Among 12 films with (110) faces, we look for one with a surface energy of 0.60 J/m², within 0.05 J/m², calculating the surface energy with PET-MAD-S 1.6+D3(BJ) in UPET 0.3.1 for one candidate at a time.

The following table collects the mean nearest-neighbour distance for each candidate, as obtained in earlier calculations.

<table>
<tr><th>candidate</th><th>crystal structure</th><th>film</th><th>mean nearest-neighbour distance (Å)</th></tr>
<tr><td>AlAs(110)</td><td>zinc blende</td><td>14.2 Å</td><td>2.4325</td></tr>
<tr><td>Sc3Al2N5(110)</td><td>I4/mmm</td><td>8.7 Å</td><td>2.0585</td></tr>
<tr><td>CuI(110)</td><td>zinc blende</td><td>10.6 Å</td><td>2.5506</td></tr>
<tr><td>Na3Li3I2Cl4(110)</td><td>P2/m</td><td>10.4 Å</td><td>2.4660</td></tr>
<tr><td>GaAs(110)</td><td>zinc blende</td><td>10.0 Å</td><td>2.4300</td></tr>
<tr><td>Ga2BiSb(110)</td><td>I-42d</td><td>4.5 Å</td><td>2.6499</td></tr>
<tr><td>MgTa2O6(110)</td><td>Pmn2_1</td><td>8.9 Å</td><td>1.8663</td></tr>
<tr><td>SrCa2F6(110)</td><td>Immm</td><td>6.5 Å</td><td>2.3498</td></tr>
<tr><td>SrCaSbI(110)</td><td>P4/mmm</td><td>13.2 Å</td><td>3.1675</td></tr>
<tr><td>CdS(110)</td><td>zinc blende</td><td>4.2 Å</td><td>2.4542</td></tr>
<tr><td>InAlN2(110)</td><td>I-42d</td><td>8.3 Å</td><td>1.9076</td></tr>
<tr><td>KF(110)</td><td>rock salt</td><td>5.6 Å</td><td>2.6051</td></tr>
</table>

We are guided by earlier results for films with (110) faces, in which a larger mean nearest-neighbour distance mostly came with a lower surface energy.

For SrCaSbI(110), the first candidate, we obtain 0.38 J/m². Since the value is too low, the next candidate should have a smaller mean nearest-neighbour distance. We chose Ga2BiSb(110), with 2.6499 Å, and found 0.51 J/m². Drawing a straight line through the last two points, we expect the target at a mean nearest-neighbour distance of roughly 2.2916 Å. SrCa2F6(110), at 2.3498 Å, is the nearest of those remaining and gives 0.55 J/m². This is within the tolerance of the target value, so this crystal is the one we were looking for, found after three runs.